For LiGaTe2 (R3m), the share of Li replaced by Hg is sought at which the lattice parameter a equals 4.3485 Å within 0.0030 Å. All runs use PET-MAD-S 1.6+D3(BJ) in UPET. Of all possible settings, only 0, 7.69, 14.29 and 25 % are covered by calculations.

The first run, at 25 %, gives 4.3908 Å. Too high a value at the very first setting, which lies at one end of the range, leaves settings on one side only. Of these, 14.29 % is tried next and gives 4.3597 Å. On a straight line through the previous two results the target falls at about 10.4 %. Running at 7.69 %, the nearest setting, gives 4.3424 Å. Between 7.69 % and 14.29 %, which are neighbours among the available settings, the result passes through 4.3485 Å, yet neither run lands within the tolerance. The search ends with 7.69 % as the closest, at 4.3424 Å. Interpolating linearly gives about 10.0 %.